## Search over thickness of a film with (11-20) faces for a target work function of TiMoN2 (P-6m2)

Calculations with PBE in SIESTA 5.4.2 are used to find the thickness of a film with (11-20) faces at which the work function of TiMoN2 (P-6m2) comes to 3.698 eV, within 0.003 eV. All calculations were performed on structures previously relaxed with LDA. The runs are limited to 4.3, 5.7, 7.1 and 8.6 Å, and no other settings can be calculated.

A first run was made at 5.7 Å, giving 3.671 eV. As the value is too low and the direction could not yet be judged, a second run was carried out at 4.3 Å. A value of 3.584 eV was obtained. The next run was made on the other side, at 7.1 Å, because the last step had gone the wrong way. It gave 3.690 eV. The direction of the last step was correct, but it did not go far enough. At 8.6 Å, further on, 3.697 eV was obtained. The value is accepted, since it falls within the tolerance of the target. The search ends after four runs.